We search 8 nitrogen-doped crystals for a maximum gap near the Fermi level of 2.332 eV, within 0.100 eV, calculating one candidate at a time with r2SCAN+D4 in the unnamed plane-wave code. For each candidate, the change in volume per atom is already known from previous calculations:

```
candidate  crystal structure                     defect  change in volume (%)
Si2CO6                    C2  N-doped, cell of 54 atoms                  1.27
ZnSe2O5                 Pbcn  N-doped, cell of 32 atoms                  0.20
Mg2SiO4                P-3m1  N-doped, cell of 42 atoms                  0.66
CdHClO                P6_3mc  N-doped, cell of 32 atoms                  0.37
Al4SbAs2P              P-42m  N-doped, cell of 64 atoms                 -1.97
MgZn3O4                 P3m1  N-doped, cell of 32 atoms                  0.20
CaC2                    C2/m  N-doped, cell of 24 atoms                 -1.46
MgO                rock salt  N-doped, cell of 32 atoms                  1.01
```

Previous work on nitrogen-doped crystals shows that their changes in volume per atom and maximum gaps near the Fermi level mostly increase together, which guides the selection.

For N-doped Mg2SiO4, calculated first, the result is 4.641 eV. To lower the result, we choose N-doped CaC2, whose change in volume per atom of -1.46 % is smaller. The calculation gives 2.283 eV. After two runs, N-doped CaC2 gives 2.283 eV and meets the target.